Task: find the pressure at which the minimum direct gap of Si2GeN4 (R3m) reached 2.675 eV, within 0.010 eV. Calculations were run with PBEsol in GPAW. We could run the calculations at 0, 4, 8 and 16 GPa, and at no other settings.

A first calculation at 16 GPa gave 2.788 eV.

The first run had used a setting at one end of the range, and its result was too high. Only settings on one side were left, so 8 GPa came next. It gave 2.679 eV.

The run at 8 GPa gave 2.679 eV, which met the target of 2.675 eV. This took two runs.